I looked for the pressure at which W2SeS3 (Cm) has a lattice parameter c of 5.4939 Å, allowing 0.0030 Å either way, using PET-OMat-S+D3(BJ) in UPET. Please keep in mind that the runs are restricted to 0, 1, 2, 3 and 4 GPa.

A first run at 0 GPa gave a value of 5.5069 Å. With the result too high, I relied on the fact that pressure usually shortens the lattice parameters. That points towards 1 GPa, which gave 5.4923 Å.

With this result the target is met within the tolerance, after two runs. Between the runs, exactly 5.4939 Å would lie at about 0.89 GPa, by interpolation.